## Density of states near the Fermi level across crystals of space group P-6m2: search for a target value

Among 12 crystals of space group P-6m2, we look for one whose density of states near the Fermi level equals 0.48 states/eV per atom, within 0.05 states/eV per atom, calculating one candidate after another with LDA in ABINIT. Earlier calculations give the mean nearest-neighbour distance of each candidate, as listed below.

| candidate | mean nearest-neighbour distance (Å) |
|---|---|
| Ta2MoN3 | 2.1799 |
| TiMoN2 | 2.1236 |
| Ta2VN3 | 2.1318 |
| NiRu3 | 2.5503 |
| NiCu3 | 2.4556 |
| TiNbN2 | 2.1494 |
| NiIr3 | 2.5740 |
| Sc2CO | 2.1518 |
| NbVN2 | 2.0947 |
| ZrHfN2 | 2.2365 |
| NiRh3 | 2.5493 |
| In2CO | 2.2099 |

For crystals of space group P-6m2, earlier results indicate that the mean nearest-neighbour distance and the density of states near the Fermi level mostly rise together. The search therefore picks candidates by their mean nearest-neighbour distance.

1. We start with NiRu3, which gives 0.93 states/eV per atom.
2. The result lies above the target. We move to a smaller mean nearest-neighbour distance and take NiCu3 (2.4556 Å), which yields 0.51 states/eV per atom.

With this result, the crystal matches the target, and the search finishes.